Cu2HgSiS4 (I-42m): solving for the pressure at a wanted density

Calculations with PET-MAD-S 1.6+D3(BJ) in UPET were used to find the pressure at which the density of Cu2HgSiS4 (I-42m) is 5.67 g/cm³, within 0.02 g/cm³. The setting can only take the values 0, 2, 4, 6 and 8 GPa.

The initial calculation at 4 GPa gives 5.58 g/cm³.
Current result: too low. Pressure raises the density, so the correction points one way, and 8 GPa is the next run. It gives 5.78 g/cm³.
The last two runs, joined by a straight line, reach the target at roughly 5.8 GPa. At 6 GPa, the nearest possible setting, the result is 5.68 g/cm³.
That is close enough to 5.67 g/cm³ to be within the tolerance, so no further runs are needed.

For reference, here are the runs in the sequence they were done.

```
pressure (GPa),density (g/cm³)
4,5.58
8,5.78
6,5.68
```